The strain along [001] under uniaxial stress at which the density of CuAg (P4/mmm) reaches 9.880 g/cm³, within 0.004 g/cm³, was determined by calculations with r2SCAN in VASP. Calculations are restricted to the settings -3, -1.5, 0, +1.5 and +3 %, and no others can be run.

At 0 %, the first run gave 9.854 g/cm³. So far the value is too low. The next setting, -1.5 %, was picked on the side indicated by the fact that stretching a crystal usually lowers its density, and it gave 9.877 g/cm³. The tolerance is met by this value, so the search was concluded.